**Setting the net spin moment per atom of Fe2Si (I4/mmm) through the thickness of a film with (001) faces**

Goal: the thickness of a film with (001) faces at which Fe2Si (I4/mmm) has a net spin moment per atom of 1.34 μB, within 0.02 μB. Calculations with WC in GPAW 26.7.0. The input structures are PBEsol relaxed structures. Runs are possible only at 4.4, 8.8, 13.2 and 17.6 Å.

Beginning at 17.6 Å: 0.87 μB. Since the first run already sat at an end of the range and came out too low, the search can only move the other way. 13.2 Å gives 0.93 μB. The step went the right way but not far enough. 4.4 Å gives 1.33 μB. That meets the target of 1.34 μB within tolerance after three runs. Search complete.